## Candidates among crystals that contain fluorine for a required mean nearest-neighbour distance

Among 9 crystals that contain fluorine, a crystal with a mean nearest-neighbour distance of 1.913 Å (tolerance 0.020 Å) is sought. Candidates are calculated one after the other with PBEsol+D3(BJ) using SIESTA.

Known values of the mean atomic mass are given for all candidates in the following table.

```
candidate         structure  mean atomic mass (u)
Cd3Cl4F2             I4/mmm                  57.4
InH3NF3                Aem2                  23.6
BaF2               fluorite                  58.4
AgAuF4               I4/mcm                  63.5
MgCu2F12              P-4m2                  25.3
GaF3                   R-3c                  31.7
HgF2               fluorite                  79.5
NaAgAu2F8              I422                  56.4
RbCdF3     cubic perovskite                  51.0
```

In earlier results for crystals that contain fluorine, the mean atomic mass and the mean nearest-neighbour distance mostly rise together: a higher mean atomic mass is accompanied by a larger mean nearest-neighbour distance. The choice of candidates follows this trend.

The first candidate is RbCdF3, and its mean nearest-neighbour distance comes out as 2.373 Å. The value exceeds the target. Next, MgCu2F12 is chosen for its lower mean atomic mass (25.3 u), and 1.825 Å is obtained. A straight line through the last two results puts the target at a mean atomic mass of about 29.4 u. Of the remaining candidates, GaF3 comes nearest (31.7 u) and gives 1.913 Å. The search is ended here, since this crystal is the one sought. It was found after three runs.